The task: find the pressure that gives Mn (Fmmm) a density of 8.69 g/cm³, within 0.05 g/cm³. We calculate with PET-OMat-S in UPET 0.3.1. Our data set gives results at 0, 5, 10, 15 and 20 GPa only.

At 0 GPa the calculation gives 8.07 g/cm³. Here pressure raises the density. Our result is too low, so 5 GPa is the sensible next step. It yields 8.45 g/cm³. Fit a straight line to the last two points. It predicts the target at about 8.2 GPa. At 10 GPa, the nearest setting, we obtain 8.70 g/cm³. This meets the target of 8.69 g/cm³. The search ends.